### The density of Ce2HfO6 (Immm) as a function of strain along [100] under uniaxial stress

For Ce2HfO6 (Immm), the strain along [100] under uniaxial stress is sought at which the density comes to 8.28 g/cm³, with a tolerance of 0.01 g/cm³. Each run uses PBEsol as implemented in VASP. The available runs are restricted to the settings 0, +1, +2 and +3 %.

A first calculation at +1 % gives 8.34 g/cm³.

As the current value is too high and stretching a crystal usually lowers its density, the search moves to +2 %. The result there is 8.31 g/cm³.

A straight line through the last two runs reaches the target at about +3.0 %. The nearest available setting is +3 %, which gives 8.28 g/cm³.

This meets the target within the tolerance, and the search is concluded.